### Search over strain along [1-100] under uniaxial stress for a target volume per atom in Sc4CdPb (P-6m2)

At which strain along [1-100] under uniaxial stress does the volume per atom of Sc4CdPb (P-6m2) reach 23.188 Å³, within 0.010 Å³? Calculations with PET-MAD-S 1.6 in UPET 0.3.1 answer this question. Calculations can only be run at 0, +1, +2 and +3 %.

With the first setting, 0 %, the value is 23.104 Å³. It is known that stretching a crystal usually gives it more volume. As the current value is too low, the next setting is +2 %, and it gives 23.262 Å³. Drawing a straight line through the last two results puts the target near +1.1 %, so the next run is at +1 %. It gives 23.184 Å³. The target of 23.188 Å³ is met within the tolerance, and no further runs are needed.

Below, the runs appear in the sequence in which they were carried out.

```
strain (%)  volume per atom (Å³)
0                         23.104
2                         23.262
1                         23.184
```